Among 11 crystals of space group R-3c, we look for a minimum direct gap of 3.624 eV, within 0.200 eV, by computing one candidate at a time with optB88-vdW in SIESTA.

Earlier calculations give the following values of mean nearest-neighbour distance for the candidates.

```json
[
  {"candidate": "LaAlO3", "mean nearest-neighbour distance (Å)": 2.0434},
  {"candidate": "InF3", "mean nearest-neighbour distance (Å)": 2.1095},
  {"candidate": "MgCO3", "mean nearest-neighbour distance (Å)": 1.4691},
  {"candidate": "AlF3", "mean nearest-neighbour distance (Å)": 1.8322},
  {"candidate": "GaF3", "mean nearest-neighbour distance (Å)": 1.9266},
  {"candidate": "YAlO3", "mean nearest-neighbour distance (Å)": 1.9778},
  {"candidate": "CdCO3", "mean nearest-neighbour distance (Å)": 1.5132},
  {"candidate": "CaCO3", "mean nearest-neighbour distance (Å)": 1.5205},
  {"candidate": "Al2O3", "mean nearest-neighbour distance (Å)": 1.8773},
  {"candidate": "Rh2O3", "mean nearest-neighbour distance (Å)": 2.0511},
  {"candidate": "Sr3As2", "mean nearest-neighbour distance (Å)": 3.0737}
]
```

The choice of candidates follows a trend seen in earlier results for crystals of space group R-3c. In these, a larger mean nearest-neighbour distance usually comes with a smaller minimum direct gap.

1. The search begins with Sr3As2, which yields 0.993 eV.
2. A smaller mean nearest-neighbour distance should raise the result, so we calculate InF3, with 2.1095 Å, and find 3.808 eV.

This crystal is therefore the one we look for, and the search ends.